Looking for the shear strain between [001] and [010] that puts the mean nearest-neighbour distance of HfTi3Si8 (Imm2) at 2.503 Å to within 0.001 Å, using PBE calculations in SIESTA. The available settings are limited to 0, +1.5, +3 and +4.5 %, and the answer must be sought among these.

Run 1 at 0 % gives 2.522 Å. Since the first run already used an extreme setting and its value was too high, the search can only move one way. +3 % is next and gives 2.511 Å.

Drawing a straight line through the last two points puts the target near +5.2 %. So next is +4.5 %: 2.503 Å. This falls within the tolerance of the target, and the search ends after three runs.